For AlCuI4 (single layer), the minimum direct gap depends on biaxial strain in its plane. The aim is a value of 2.502 eV, within 0.004 eV. The calculations are done with GLLB-SC in GPAW 26.7.0. The geometries were not relaxed in this step. They had been relaxed with PBE before. The settings at which a calculation may be performed are restricted to -0.5, 0, +0.5 and +1 %.

The search begins at 0 %. There the value is 2.476 eV. The value is below the target. The direction is not yet known. A second run at +1 % gives 2.529 eV. Draw a straight line through the last two results. It meets the target near +0.49 %. The closest setting is +0.5 %, which gives 2.503 eV. This result is within the tolerance. In total the search used three runs.